Search over biaxial strain in the (001) plane for a target mean nearest-neighbour distance in Ta2AsP (Imm2)

The question here is at which biaxial strain in the (001) plane the mean nearest-neighbour distance of Ta2AsP (Imm2) reaches 2.550 Å, within 0.001 Å. We answer it with calculations using PBE in CP2K. Calculations are available only at the following settings: -2.25, -1.5, -0.75 and 0 %.

Starting at -2.25 %, we obtain 2.536 Å. We know that stretching a crystal usually moves its atoms apart. With the value too low, the next run uses -1.5 % and gives 2.543 Å. A straight line through the two latest points meets the target at roughly -0.75 %, so the next run is at the nearest available setting, -0.75 %. It yields 2.550 Å. Since this is within the tolerance, the search is complete.